At what biaxial strain in the (010) plane does the band gap of AlGa5As3P3 (Pm) come to 0.427 eV, give or take 0.050 eV? This search answers the question with PBEsol+D3(BJ) calculations run in GPAW. The structures were not relaxed with the method used for these calculations. They come from an earlier relaxation with PBE. Runs are available at 0, +1.2, +2.4 and +3.6 % and at no other settings.

Starting at 0 %, we get a result of 0.942 eV. With the first run at a limit of the range and its value too high, the remaining choices all lie on one side. The run at +2.4 % yields 0.510 eV.

The change was in the right direction but too small. Going further, to +3.6 %, gives 0.284 eV. No setting reaches the target of 0.427 eV. It lies between the results for the neighbouring settings +2.4 % and +3.6 %, but neither is within the tolerance. The closest is +2.4 %, with 0.510 eV. A straight line between the two results would reach the target at about +2.8 %.

All runs discussed so far are collected in the following table, in the order they were carried out.

| strain (%) | band gap (eV) |
|---|---|
| 0 | 0.942 |
| 2.4 | 0.510 |
| 3.6 | 0.284 |